Question: which biaxial strain in the (0001) plane gives ZrHf2TeS5 (P3m1) a density of 5.93 g/cm³, within 0.01 g/cm³? It is answered by runs with PBE+D3(BJ) in VASP. Runs can be done only at 0, +0.8, +1.6 and +2.4 %.

A first calculation at 0 % yields 6.00 g/cm³.

Known from physics: stretching a crystal usually lowers its density. With the current value too high, the search moves to +1.6 % and obtains 5.86 g/cm³.

By a linear estimate from the last two runs, the target lies near +0.80 %. The closest setting available, +0.8 %, gives 5.93 g/cm³.

The search therefore ends here, after three runs, with a result close enough to 5.93 g/cm³.